A mean nearest-neighbour distance of 2.6418 Å, within 0.0040 Å, was sought for In2TeSe (single layer) by varying the share of Se replaced by S. All runs were performed with r2SCAN in GPAW 26.7.0. Calculations can be performed only at the following settings: 0, 33.3, 66.7 and 100 %.

The first run, at 33.3 %, gave 2.6816 Å. As the value was too high and the direction of change was not yet known, a second run was made at 66.7 %. It gave 2.6530 Å. The direction proved correct but the step too small, and a further run at 100 % gave 2.6317 Å. Between 66.7 % and 100 %, two neighbouring settings, the target of 2.6418 Å is passed, but neither result lies within the tolerance. The nearer one belongs to 100 % and amounts to 2.6317 Å. On a straight line between the two, the target would be reached at about 84 %.